For CaS (rock salt), the biaxial strain in the (001) plane is to be found at which the band gap equals 4.669 eV within 0.010 eV. Runs are made with GLLB-SC in GPAW. Prior to these calculations, all structures were relaxed using PBEsol. Only the settings 0, +0.8, +1.6 and +2.4 % can be used for runs.

The search is begun at 0 %, where 4.547 eV is found. The first run was made at an extreme of the available settings, and the value obtained was too low. Only the settings on one side therefore remain, and +0.8 % is taken next. It gives 4.597 eV.

A straight line through the last two runs reaches the target at about +1.95 %. The nearest available setting, +1.6 %, gives 4.648 eV. The change was in the right direction but too small. A run further on, at +2.4 %, gives 4.698 eV. Between the neighbouring settings +1.6 % and +2.4 % no further setting is available, and the target of 4.669 eV falls between their results. Neither result is within the tolerance. The best approximation is 4.648 eV, obtained at +1.6 %. By interpolation along a straight line, the target would be reached at about +1.94 %.